Identifying which of the crystals of space group P-1 meets a set density

This search looked for a crystal among 11 crystals of space group P-1 whose density was 6.8 g/cm³ to within 0.2 g/cm³. Each candidate was calculated separately with r2SCAN in the unnamed plane-wave code. The table below gives the known mean atomic mass of each candidate.

| candidate | mean atomic mass (u) |
|---|---|
| Ta2NbWO8 | 63.9 |
| Ba2LaRuO6 | 61.1 |
| Li4SeSO8 | 19.1 |
| CaCuAuSn2 | 107.6 |
| NbAlO4 | 30.6 |
| Al3GaAs2P2 | 45.3 |
| ZrHfSi4 | 63.7 |
| RuP4 | 45.0 |
| NbAsO4 | 38.6 |
| AlGa3As2P2 | 56.0 |
| ZnSn3O4 | 60.7 |

Among crystals of space group P-1, a higher mean atomic mass had mostly gone with a higher density in earlier results, and the choice was guided by this.

The first calculation, for Li4SeSO8, gave 2.6 g/cm³. Being too low, the value called for a crystal with a higher mean atomic mass. Ta2NbWO8, at 63.9 u, was chosen and gave 9.2 g/cm³. A straight line through the last two results gave about 47.6 u for the mean atomic mass at the target. The candidate left closest to this was Al3GaAs2P2, at 45.3 u, and it gave 3.4 g/cm³. A straight line through the last two results put the target at a mean atomic mass of about 56.2 u. Of the remaining candidates, AlGa3As2P2 came nearest, with 56.0 u, and it gave 4.3 g/cm³. The result was below the target, so the next candidate had a higher mean atomic mass. This was ZrHfSi4 (63.7 u), which gave 6.4 g/cm³. Outcome of the search: no match. Following the results and the rule used to choose candidates, the mean atomic mass of the wanted crystal was expected to lie between 63.7 u and 63.9 u. No untried candidate was in that window. The closest value, 6.4 g/cm³, came from ZrHfSi4.